## Finding a crystal with a chosen volume per atom among crystals that contain germanium

Among 12 crystals that contain germanium, we search for one whose volume per atom is 23.29 Å³ within 0.60 Å³. The candidates are calculated one by one with PBE, using GPAW 26.7.0.

For every candidate we already know the mean atomic mass, as listed below.

| candidate | structure | mean atomic mass (u) |
|---|---|---|
| Li4SiGeTe6 | Cm | 74.51 |
| HfSi2Ge2Sn3O16 | Pmm2 | 41.33 |
| Mn5Ge3 | P6_3/mcm | 61.57 |
| GeO2 | rutile | 34.88 |
| Mo2SiGe3 | Amm2 | 72.98 |
| Li4SiGeS6 | Cm | 26.74 |
| Ge7C | Amm2 | 65.05 |
| SiGe2 | I-4m2 | 57.78 |
| GeTeO4 | Cmmm | 44.04 |
| Si5Ge2C | Pm | 37.21 |
| SiGeSn | Pmma | 73.14 |
| Si4GeSn3 | Pmm2 | 67.64 |

In crystals that contain germanium, as earlier results show, the volume per atom is mostly larger when the mean atomic mass is higher. This served as our guide in the search. The search begins with Mn5Ge3. Its volume per atom is 13.72 Å³. The result is below the target. We therefore pick Li4SiGeTe6, whose mean atomic mass is higher at 74.51 u, and obtain 30.80 Å³. The next candidate is chosen with a straight line through the last two results, which meets the target at a mean atomic mass of about 68.82 u. This is closest to Si4GeSn3 (67.64 u), which gives 26.15 Å³. A straight-line estimate through the latest two results gives a mean atomic mass of about 63.41 u. Of the candidates not yet calculated, Ge7C lies nearest, at 65.05 u, and yields 20.84 Å³. The search is stopped at this point. Taken together, the results and the search rule place the mean atomic mass of the wanted crystal between 65.05 u and 67.64 u, with 23.29 Å³ as the aim. No untried candidate has a mean atomic mass inside that interval. The nearest value we obtained was 20.84 Å³, for Ge7C.